Using rev-vdW-DF2 in CP2K, we calculate the change in volume per atom of 10 point defects in crystals that contain arsenic one by one until one comes within 0.08 % of 1.23 %.

From previous calculations, we already know the distance to the site's neighbours of every candidate. They are listed below.

```
candidate    crystal structure                      defect  mean distance to neighbours (Å)
VCrAs2                  Pmc2_1                       25% P                             2.54
Al4BSbAs4                   Cm  Pb-doped, cell of 30 atoms                             2.81
Cu3AsSe4                 I-42m  Bi-doped, cell of 32 atoms                             2.77
Al2AsP                   P-4m2  Ge-doped, cell of 32 atoms                             2.46
Nb2AsP                    Imm2                      20% Si                             2.61
CdGeAs2                  I-42d   S-doped, cell of 32 atoms                             2.59
Al3In2As5                 Imm2  Se-doped, cell of 30 atoms                             2.68
Al2Ga3SbAs4                R3m                      25% Se                             2.54
AlGaInAs3                 Imm2                    6.67% Se                             2.68
Ru2BiAsO6                   R3   P-doped, cell of 40 atoms                             1.76
```

Among point defects in crystals that contain arsenic, a larger distance to the site's neighbours has mostly gone together with a larger change in volume per atom in earlier results, which helps guide the choice here.

Our first calculation is for Pb-doped Al4BSbAs4. The result is 2.40 %. That is too high. The next candidate, Nb2AsP with 20% Si, has a smaller distance to the site's neighbours (2.61 Å) and gives 0.62 %. That is too low. The next candidate, Se-doped Al3In2As5, has a larger distance to the site's neighbours (2.68 Å) and gives 1.29 %. The result falls inside the tolerance, so this crystal is the one we were after.